This search sought the pressure giving InAlSb2 (P-4m2) a mean nearest-neighbour distance of 2.65 Å, within 0.01 Å. All runs used PBEsol with VASP 6.6.1. Runs were possible only at 0, 2, 4 and 8 GPa.

A first calculation at 0 GPa returned 2.72 Å.

It is known that pressure usually brings the atoms closer together. Because the current value was too high, 2 GPa was chosen next. It gave 2.68 Å.

From a straight line through the last two points, the target lay at about 3.5 GPa. A run at the nearest available setting, 4 GPa, returned 2.65 Å.

The tolerance was met at this point, and the search for 2.65 Å was complete.